### Choice of biaxial strain in the (100) plane for a required mean nearest-neighbour distance in Si6GeC (Cm)

We need the biaxial strain in the (100) plane that brings the mean nearest-neighbour distance of Si6GeC (Cm) to 2.134 Å, within 0.002 Å. Runs are made with PET-MAD-S 1.6 in UPET 0.3.1. The run grid is fixed at -3.6, -2.4, -1.2 and 0 %. Points between these settings cannot be run.

We begin at 0 % and get 2.145 Å.
It is known that stretching a crystal usually moves its atoms apart. The value is too high, so -1.2 % is the next setting. It gives 2.133 Å.
The result is close enough to 2.134 Å. The search ends here, after two runs.